Finding the biaxial strain in the (0001) plane that gives MoN (P6_3/mmc) the wanted mean nearest-neighbour distance

Goal: find the biaxial strain in the (0001) plane at which MoN (P6_3/mmc) has a mean nearest-neighbour distance of 2.1615 Å, give or take 0.0010 Å. Method: PET-OMat-S in UPET 0.3.1. The runs are limited to the following settings: -1.6, -0.8, 0, +0.8 and +1.6 %.

The first calculation, at -1.6 %, gives 2.1559 Å.

The value so far is too low. Since stretching a crystal usually moves its atoms apart, the next run goes to -0.8 %, which gives 2.1614 Å. That is within the tolerance, so the search stops here.